### Finding the pressure that gives ZrSiO4 (I4_1/amd) the wanted minimum direct gap

The task here is to find the pressure at which ZrSiO4 (I4_1/amd) has a minimum direct gap of 5.130 eV, allowing 0.030 eV either way. The calculations use PBE in Quantum ESPRESSO 7.5. I can only run the calculation at the following settings: 0, 5, 10 and 20 GPa.

At 0 GPa the calculation gives 4.806 eV.

Since I began at an extreme setting and the value was too low, every remaining candidate lies on one side of it. I therefore move to 5 GPa and obtain 4.974 eV.

The linear estimate from the last two runs puts the target at about 9.6 GPa. The nearest setting I can use is 10 GPa, and there I get 5.125 eV.

With this I have reached 5.130 eV within the tolerance, after three runs in all.